Using PET-OMat-S in UPET, we calculate the maximum zone-centre phonon frequency without LO shift of 9 crystals of space group Cm one at a time until one reaches 286.91 cm⁻¹, within 10.00 cm⁻¹. From earlier calculations, each candidate has the following bulk modulus:

```
candidate    bulk modulus (GPa)
Mg2ZnHgS4                    56
NbW2Si5Sn                   179
ZnCdCu2O4                   108
Zn2Hg3Se2S3                  52
CrAlB3                      212
K3Na3Cu6As4                  24
WMo2C3                      355
TaNb3AsP3                   184
Ga5As2P3                     68
```

Earlier results on crystals of space group Cm point to a trend: where the bulk modulus is higher, the maximum zone-centre phonon frequency without LO shift is mostly higher. This trend guides the choice.

We begin the search with CrAlB3 and obtain 807.34 cm⁻¹. That is too high, so we turn to a crystal with a lower bulk modulus: K3Na3Cu6As4, with 24 GPa. It gives 287.36 cm⁻¹. So this is the crystal we want. The search takes two runs in total.